Matching a required mean nearest-neighbour distance within crystals that contain iron

Among 12 crystals that contain iron, I looked for one with a mean nearest-neighbour distance of 2.4876 Å to within 0.0300 Å, running PBEsol in VASP on one candidate after the other. The following list gives the mean atomic mass of each candidate, known in advance.

```
candidate           mean atomic mass (u)
NdFeNi4 (P-6m2)                     72.5
LiFeN (P6_3mc)                      25.6
Ti3Fe3Sn2 (P-6m2)                   68.6
FeCoPtRh (Pmmm)                    103.2
ZnFe4GeO8 (F-43m)                   35.0
Ca2Fe2BrClO4 (Cm)                   37.1
MnFeSb2O6 (R3)                      45.0
MnFeMo4B4 (P4/m)                    53.8
Fe3Co5 (Pm)                         57.8
FeCo2Ni2Pt3 (P4mm)                 109.5
FeCo2Pd (Pmm2)                      70.0
AlFe3H (Pm-3m)                      39.1
```

Among crystals that contain iron, a higher mean atomic mass has mostly gone with a larger mean nearest-neighbour distance in earlier results, so the next candidate is chosen accordingly.

For LiFeN, the first candidate, the result is 1.9158 Å. Since the value falls short, a candidate with a higher mean atomic mass comes next. That is NdFeNi4 (72.5 u), which gives 2.4762 Å. That is within the tolerance, so this crystal is the one being looked for.